Question: at which biaxial strain in the (110) plane does the density of YTaGa3Ag3 (P-4m2) reach 9.266 g/cm³, within 0.008 g/cm³? Answered by calculations with PET-OMAD-S in UPET 0.3.1. Runs can be set up at 0, +0.5, +1 and +1.5 %. Intermediate settings are not possible.

Starting at 0 %, the result is 9.371 g/cm³. The value is too high. Stretching a crystal usually lowers its density, so the search moves to +0.5 %, which gives 9.319 g/cm³.

From a linear estimate through the last two points, the target lies at about +1.01 %. The nearest setting available is +1 %, which gives 9.268 g/cm³. The target was 9.266 g/cm³, and this result is within tolerance. Done.